**Progress report: searching films that contain tellurium for a chosen electron affinity**

We are looking for a crystal among 11 films that contain tellurium whose electron affinity is 4.51 eV, to within 0.04 eV. Each candidate is calculated with PBEsol in Quantum ESPRESSO, one after the other. Below are the values of band gap for all candidates, as obtained in earlier calculations.

| candidate | crystal structure | film | band gap (eV) |
|---|---|---|---|
| Cd4TeSe3(10-10) | – | 15 Å, Te at the surface | 0.6 |
| Zn5TeSeS3(010) | Imm2 | 3.9 Å | 1.8 |
| ScZn2Te3H(11-20) | P-6m2 | 5.8 Å | 0.6 |
| NaLaTe2(10-10) | R-3m | 4.0 Å | 0.6 |
| Zn5Te3Se2(11-20) | R3m | 6.3 Å | 1.6 |
| CdTe(10-10) | wurtzite | 11.9 Å | 1.2 |
| Cd3TeSe2(10-10) | P6_3mc | 11.4 Å | 0.9 |
| Sb4Te3Se3(010) | C2/m | 8.3 Å | 0.7 |
| MgCd3Te2S2(11-20) | R3m | 4.3 Å | 2.2 |
| Zn3Te2Se(100) | Imm2 | 8.4 Å | 1.9 |
| Te5Se(100) | C2 | 5.9 Å | 0.3 |

Earlier results for films that contain tellurium show that those with a larger band gap mostly have a smaller electron affinity. We use this to guide the choice of candidates.

The first candidate is Zn5TeSeS3(010), and its electron affinity comes out as 3.31 eV.

Since the value is too low, we picked Te5Se(100), which has a smaller band gap of 0.3 eV. The result is 4.98 eV.

Drawing a straight line through the last two results, we expect the target at a band gap of roughly 0.7 eV. Sb4Te3Se3(010), with 0.7 eV, is the nearest remaining candidate and gives 4.16 eV.

The target lies higher, so we went to a crystal with a smaller band gap: Cd4TeSe3(10-10), at 0.6 eV, which gives 4.51 eV.

This is within the tolerance, so this crystal is the one sought.